### Search for the biaxial strain in the (001) plane that yields a target band gap in GaCuSiO4 (Cc)

A target band gap of 0.986 eV for GaCuSiO4 (Cc), within 0.006 eV, is approached by varying the biaxial strain in the (001) plane, with each run computed using r2SCAN in VASP 6.6.1. Only the settings -1, -0.5, 0, +0.5 and +1 % were accessible to the calculations.

The search is started at 0 %, where 0.935 eV is obtained. A value below the target is obtained, so a second point is required to establish the trend. At +0.5 %, 0.967 eV results.

From a straight line through the two most recent results, the target is expected at about +0.80 %. At +1 %, the nearest available setting, 0.999 eV is obtained. No setting meets the tolerance. The neighbouring settings +0.5 % and +1 % give results either side of the target of 0.986 eV, but neither lies close enough. The nearer is +1 %, with 0.999 eV, and a straight line between the two results reaches 0.986 eV at about +0.80 %.